Our goal here is a volume per atom of 33.972 Å³ for HgCdTe2 (Pmc2_1), within 0.020 Å³. We vary the strain along [100] under uniaxial stress and calculate each setting with Stillinger-Weber in LAMMPS. The runs are limited to 0, +1.2, +2.4 and +3.6 %, and nothing in between.

We begin with 0 %, which gives 33.839 Å³. Right now we are too low. Here the physics helps: stretching a crystal usually gives it more volume. That points us to +2.4 %, which gives 34.133 Å³. We take a linear estimate through the last two runs: about +1.1 %. The nearest available setting, +1.2 %, gives 33.983 Å³. We are within the tolerance now, so we can stop. In total it takes three runs.